The search covers 14 crystals that contain nitrogen and looks for a mean nearest-neighbour distance of 2.1986 Å ± 0.0100 Å. Each candidate gets its own PBEsol calculation in Quantum ESPRESSO.

For every candidate, the mean atomic mass is known in advance:

```
candidate          mean atomic mass (u)
ScAlIn4N6 (P3m1)                  51.27
HfWN2 (P4/mmm)                    97.59
Al4InN5 (R-3m)                    29.28
ScAlGa2N4 (P-4m2)                 33.43
HfTi2CN2 (Imm2)                   52.37
YSc2GaN4 (I4/mmm)                 38.07
Nb4CN3 (Cmmm)                     53.21
TaNb3P2N2 (Pm)                    68.70
Zr7HfC5N3 (Cm)                    57.45
ScAl4InN6 (Cm)                    29.31
ZnSi2GeN4 (I-4)                   31.28
HfTaCN (P3m1)                     96.36
ScAl2In3N6 (P31m)                 43.95
V6CN2 (P312)                      38.41
```

Among crystals that contain nitrogen, earlier results show that a higher mean atomic mass mostly goes with a larger mean nearest-neighbour distance. This guides the choice. The first calculation treats V6CN2 and yields 1.9735 Å. That is too low, so the next candidate has a higher mean atomic mass: TaNb3P2N2, at 68.70 u. It gives 2.1894 Å. The result matches the target of 2.1986 Å within the tolerance. This is the crystal the search looks for.